Target: a volume per atom of 13.72 Å³ (tolerance 0.01 Å³) for ZrHf2TiO8 (Pmm2), to be reached by adjusting the strain along [100] under uniaxial stress. Method PBE, code VASP. The choice of setting is restricted to -1.5, 0, +1.5 and +3 %.

The first run, at 0 %, gives 13.65 Å³. The result so far is too low, and stretching a crystal usually gives it more volume. This points to +3 %. Result: 13.81 Å³. A linear estimate from the last two runs puts the target near +1.3 %. The next run is at +1.5 %, the closest setting available, and gives 13.72 Å³. That meets the target of 13.72 Å³. Search complete.

The following table gives all runs in the order in which they were carried out.

| strain (%) | volume per atom (Å³) |
|---|---|
| 0 | 13.65 |
| 3 | 13.81 |
| 1.5 | 13.72 |